Which of 12 films that contain oxygen has an electron affinity of 5.174 eV, within 0.100 eV? The electron affinity is calculated for one candidate at a time with LDA in CP2K 2026.2. Structure relaxation was done separately, with PBE, before these calculations. The table lists the band gap of every candidate, taken from earlier calculations.

| candidate | crystal structure | film | band gap (eV) |
|---|---|---|---|
| ZrTiO4(100) | I-4m2 | 7.8 Å | 2.81 |
| ScInO3(0001) | R-3 | 19.4 Å | 2.71 |
| ScAlO3(001) | C2/m | 12.8 Å | 3.70 |
| ZnO(110) | zinc blende | 8.2 Å | 1.20 |
| KIO4(001) | I4_1/a | 13.0 Å | 2.55 |
| LaOF(110) | half-Heusler | 6.1 Å | 3.49 |
| MgSn2O3(010) | P2_1/m | 8.0 Å | 1.41 |
| ScZnInO4(11-20) | R3m | 3.4 Å | 2.16 |
| Ag2O(111) | Pn-3m | 8.3 Å | 0.47 |
| MgZnO2(11-20) | R3m | 9.8 Å | 1.69 |
| TiSnPb2O6(010) | Amm2 | 4.0 Å | 1.30 |
| LaYO3(010) | P2_1/m | 3.8 Å | 3.13 |

Earlier results for films that contain oxygen show that those with a larger band gap mostly have a smaller electron affinity. This guides the choice.

Run 1 is MgSn2O3(010). Its electron affinity is 3.569 eV. To bring the value up, Ag2O(111) is taken next, with a smaller band gap of 0.47 eV. It gives 5.155 eV. The target value 5.174 eV is met by this crystal, and the search stops.